Calculations with PBEsol in the unnamed plane-wave code were used to find, among 12 crystals of space group P2_1/m that contain sulfur, one whose volume per atom is 19.681 Å³, within 0.400 Å³. One candidate was calculated at a time.

The following table lists the mean atomic mass of each candidate, as already known:

```
candidate,mean atomic mass (u)
GeSO3,30.5
Al6S7,29.7
V2SbTeS,76.7
PbSO3,57.5
HfVS4,59.6
SnPbSeS,109.2
Pb4TeSe2S,143.3
In6S7,70.3
HfTiS4,59.1
BaSO3,43.5
In3BiS6,74.6
InBiS2,97.0
```

Earlier results for crystals of space group P2_1/m that contain sulfur show that those with a higher mean atomic mass mostly have a larger volume per atom, and this was used to guide the choice of candidates. The first candidate taken was PbSO3, and its volume per atom came out as 14.494 Å³. Too low, so the search moved to a higher mean atomic mass, choosing InBiS2 at 97.0 u. It gave 25.322 Å³. A linear estimate from the last two results places the target at a mean atomic mass of about 76.4 u. The nearest remaining candidate is V2SbTeS, at 76.7 u, which gave 18.867 Å³. The search has been stopped without a match. From the results so far and the rule that guided the search, the wanted crystal should have a mean atomic mass between 76.7 u and 97.0 u, but none of the untried candidates falls in that range. The closest result was that of V2SbTeS, with 18.867 Å³.